# Finding a crystal with a wanted minimum direct gap among crystals of space group P3m1

Using HSE06 in VASP 6.6.1, we will calculate the minimum direct gap of 16 crystals of space group P3m1 one by one until we find one at 3.586 eV, allowing a deviation of 0.100 eV. One detail to keep in mind is that the crystal structures were relaxed with PBE before these calculations were made. To guide the choice, the table below gives the known mean atomic mass for every candidate.

```
candidate   mean atomic mass (u)
B2PN                       16.65
LaScO3                     46.37
KLiSO                      23.52
SrCeO3                     55.15
Cd3HgSe2S2                 94.99
Al2GaP3                    36.10
NaLiSO                     19.50
TiSi2C3                    23.34
Zn3Te2Se                   88.39
Cd3SnSe2S2                 84.75
ScGa2N3                    37.74
GaIn2SbAs2                 95.16
Cd3SeS2                    80.05
RbLiSO                     35.12
CdHg3Se2S2                117.03
MgHgS2                     72.25
```

What do earlier results for crystals of space group P3m1 tell us? Mostly, a higher mean atomic mass goes together with a smaller minimum direct gap, and we will let this guide the choice.

First on the list is LaScO3, which gives a minimum direct gap of 5.269 eV. Because the result is too high, we choose Zn3Te2Se, whose mean atomic mass of 88.39 u is higher. Its result is 1.496 eV. From the last two results, a linear estimate points to a mean atomic mass of roughly 65.11 u. We try MgHgS2, whose mean atomic mass of 72.25 u is nearest, and obtain 1.683 eV. Because the result is too low, we choose SrCeO3, whose mean atomic mass of 55.15 u is lower. Its result is 3.525 eV. Here we have found the crystal we wanted, after four runs.